## Screening crystals of space group P-6m2 by elastic constant C12

We searched 12 crystals of space group P-6m2 for one with an elastic constant C12 of 135.7 GPa, within 6.0 GPa, computing the elastic constant C12 of each candidate in turn with PET-MAD-S 1.6 in UPET. Earlier calculations provide the volume per atom for the candidates, as summarised in the table.

| candidate | volume per atom (Å³) |
|---|---|
| HfNbN2 | 11.05 |
| TaMo3As4 | 16.50 |
| Na2BrN | 21.24 |
| Zr4AlSiN2 | 16.01 |
| Zr2W3N5 | 10.94 |
| TaNb3N4 | 10.67 |
| TaMo2CN2 | 10.47 |
| Ti4AlInC2 | 14.44 |
| Cs4PCl | 40.28 |
| BaLiBi | 33.85 |
| Zr6AlSiC4 | 15.65 |
| NbRuGe | 15.44 |

Earlier results for crystals of space group P-6m2 show that those with a larger volume per atom mostly have a lower elastic constant C12, which guides the choice among these candidates. The first candidate is Cs4PCl, whose elastic constant C12 comes out as 20.2 GPa. As this falls short of the target, we moved to TaMo3As4, a crystal with a smaller volume per atom (16.50 Å³), which gives 85.5 GPa. The value is below the target, and the next candidate therefore has a smaller volume per atom. For TaMo2CN2, with 10.47 Å³, the result is 179.7 GPa. A straight line through the last two results puts the target at a volume per atom of about 13.29 Å³. Of the remaining candidates, Ti4AlInC2 (14.44 Å³) comes nearest, and it gives 66.3 GPa. The last two results, taken on a straight line, call for a volume per atom near 12.01 Å³, and the best match remaining, HfNbN2 with 11.05 Å³, gives 138.8 GPa. That is close enough to the target, 135.7 GPa, and the search ends with this crystal after five runs.